At which biaxial strain in the (0001) plane does the minimum direct gap of AlGa2N3 (P3m1) come to 3.2 eV, within 0.1 eV? This question is answered here with GLLB-SC calculations in GPAW 26.7.0. The geometries were not relaxed as part of these calculations, but had been relaxed beforehand with PBEsol. Only the settings 0, +1.5, +3 and +4.5 % were available for the runs.

At 0 %, the first calculation gives 3.8 eV. Run one used an end setting and came out too high. That leaves settings on one side only. Next is +3 %, which gives 3.2 eV. The run at +3 % gives 3.2 eV, which meets the target of 3.2 eV, so the search ends after two runs.